We look for the biaxial strain in the (110) plane at which LiBeAs (P4/nmm) has a static permittivity of 16.16. A deviation of up to 0.06 is accepted. Each run is a PBE calculation with VASP 6.6.1. Runs are only possible at 0, +0.75, +1.5 and +2.25 %.

The search begins at +2.25 %, with a result of 17.32. Run one sat at the edge of the available settings. The value it gave was too high. So the search can only move one way from here. Next up is +0.75 %, which gives 16.41. A straight line through the last two points hits the target near +0.34 %. Running at 0 %, the closest setting, gives 16.18. That is within the tolerance of the target. The search ends here.

Below is a record of each run. The first row is the first run made.

```
strain (%),static relative permittivity
2.25,17.32
0.75,16.41
0,16.18
```